Search among crystals that contain tantalum for a target band gap

Which of 8 crystals that contain tantalum has a band gap of 1.585 eV, within 0.100 eV? The band gap is calculated with r2SCAN+rVV10 in VASP, one candidate at a time. Geometries come from a prior relaxation with r2SCAN. The mean atomic mass of each candidate is already known:

| candidate | mean atomic mass (u) |
|---|---|
| Zr2Ta4WC7 (Cm) | 83.87 |
| KTaO3 (cubic perovskite) | 53.61 |
| TaPdGe (P4/nmm) | 120.00 |
| Ba2ScTaO6 (Fm-3m) | 59.66 |
| TaSi (Cmmm) | 104.52 |
| Sc2TaNbN4O2 (Amm2) | 45.18 |
| TaAl2BiO8 (P2) | 47.66 |
| Ta3W3N4 (P4mm) | 115.04 |

The choice is guided by earlier results for crystals that contain tantalum: a higher mean atomic mass usually comes with a smaller band gap.

Starting with TaPdGe gives a band gap of 0.000 eV. The value lies below the target, so Zr2Ta4WC7 is chosen for its lower mean atomic mass, 83.87 u. It yields 0.000 eV. The value falls short of the target, so the next candidate has a lower mean atomic mass. Sc2TaNbN4O2, at 45.18 u, gives 1.639 eV. That is close enough to the target, and this crystal is the one looked for.